### Which biaxial strain in the (100) plane gives Zn2GaCuTe4 (I-42m) the wanted volume per atom

This entry tracks a search over biaxial strain in the (100) plane for Zn2GaCuTe4 (I-42m). The target is a volume per atom of 29.346 Å³ within 0.040 Å³, and each run uses MACE-MPA-0 in MACE 0.3.16. Of all possible settings, only -1.6, -0.8, 0, +0.8 and +1.6 % can be used in a run.

Starting point 0 % yields 29.161 Å³.
Because stretching a crystal usually gives it more volume, a value that is too low means stepping toward +0.8 %. Result: 29.354 Å³.
Close enough to 29.346 Å³. Done after two runs.